# A target density among crystals of space group P4/mmm

We search 10 crystals of space group P4/mmm for a density of 2.59 g/cm³, within 0.20 g/cm³. Candidates are calculated one by one with PBE in VASP.

We already have the mean atomic mass for all candidates. The table lists it.

```
candidate  mean atomic mass (u)
BeSn2S3                      57
MoSi7                        37
HO                            9
CaInH                        52
Mg2O                         22
LiRu                         54
Zn2BeTe3                     87
Li5Cl3                       18
Mg3S2O                       26
ScTa2N3                      75
```

A guide for crystals of space group P4/mmm: when the mean atomic mass is higher, the density is mostly higher. Earlier results show this. We start with ScTa2N3, which gives 11.85 g/cm³. The result exceeds the target, so a lower mean atomic mass is needed. HO has 9 u and gives 2.59 g/cm³. This is the crystal we looked for.